The band gap of 14 crystals that contain silicon is calculated one candidate after another with RPBE in ABINIT, until one is within 0.200 eV of 5.744 eV. The geometries were taken from earlier relaxations with PBE. Each candidate is listed below with its known mean atomic mass.

\begin{tabular}{lrr}
\hline
candidate & structure & mean atomic mass (u) \\
\hline
LuCo2SiGe & I4mm & 79 \\
SiSn & Imm2 & 73 \\
SiO2 & C222\_1 & 20 \\
HfSi7C8 & P3m1 & 29 \\
ZnSiN2 & P3m1 & 30 \\
SnSiO4 & P2\_1 & 35 \\
Ti2TaNbSi2Ge2 & Pmm2 & 71 \\
SiC & Imm2 & 20 \\
Si2Sn & Cm & 58 \\
ZrSi7C8 & P3m1 & 24 \\
ScVSi2S2 & P4mm & 36 \\
Ti3Si3N8 & P-6 & 24 \\
SiO2 & P6\_222 & 20 \\
NbSi5Ge3C3 & P3m1 & 41 \\
\hline
\end{tabular}

Earlier results for crystals that contain silicon show that those with a higher mean atomic mass mostly have a smaller band gap. This was used to guide the choice.

For the first candidate, HfSi7C8, the result is 1.028 eV. Because the result is too low, SiO2 (C222_1) is calculated next, as its mean atomic mass of 20 u is lower. It gives 5.731 eV. This crystal is therefore the one that was looked for.